We want to find the share of Y replaced by Lu that brings the bulk modulus of Y2O3 (R-3c) to 164.6 GPa, with a tolerance of 1.0 GPa, using MACE-MPA-0+D3(BJ) calculations in MACE. In this exercise the calculations can be carried out only at the settings 0, 25, 50, 75 and 100 %, so the answer must be chosen from among these values.

The first run, at 0 %, gives 137.8 GPa. The first run sat at the very edge of the available settings, and its value came out too low. That leaves only one direction in which to move, so the next run uses 25 %. The result is 143.9 GPa. The value moved the right way, though not far enough. A run further on, at 50 %, gives 150.3 GPa. Since the last step helped but fell short, we go on to 75 %, which gives 156.8 GPa. The last step went the right way but not far enough, so we continue further to 100 %. This gives 164.6 GPa. That is close enough to 164.6 GPa to meet the tolerance, and the search is therefore finished.